For Ge2Sb2Te5 (P-3m1), the aim is a mean nearest-neighbour distance of 3.0371 Å, within 0.0020 Å. The biaxial strain in the (0001) plane is varied, and each setting is calculated with rVV10 in VASP 6.6.1. No settings other than -1.2, 0, +1.2 and +2.4 % can be run.

A first run at +1.2 % gives 3.0666 Å.

The value so far is too high. It is known that stretching a crystal usually moves its atoms apart. The next run therefore uses -1.2 %, which gives 3.0372 Å. This result is within the tolerance. No further run is needed.